Screening crystals that contain nitrogen for effective electron mass

Calculations with PBEsol in Elk, carried out for one candidate at a time, are used to find which of 8 crystals that contain nitrogen has an effective electron mass of 0.10 mₑ within 0.01 mₑ. The geometries used here come from an earlier relaxation with r2SCAN.

The table below lists the band gap of each candidate, taken from earlier calculations.

```
candidate          band gap (eV)
GaN (zinc blende)           1.72
Mg2CdN2 (P-3m1)             0.46
SrMg2N2 (P-3m1)             1.80
AlN (zinc blende)           3.19
YInN2 (P3m1)                1.23
Mg2ZnN2 (P-3m1)             0.82
CaMg2N2 (P-3m1)             2.14
GaAlN2 (P-4m2)              2.80
```

Earlier results for crystals that contain nitrogen show that those with a larger band gap mostly have a larger effective electron mass. This trend guides the choice of candidates.

Calculated first, GaN has an effective electron mass of 0.16 mₑ. A result above the target calls for a crystal with a smaller band gap. The next candidate, YInN2 (1.23 eV), gives 0.18 mₑ. For YInN2, the value departs from the target rather than approaching it. The band gap thus accounts for only part of the variation, and further candidates are needed. Since the result is too high, Mg2CdN2 is chosen next for its smaller band gap (0.46 eV). Its calculation yields 0.10 mₑ. The result matches the target of 0.10 mₑ within the tolerance, so this is the crystal that was looked for.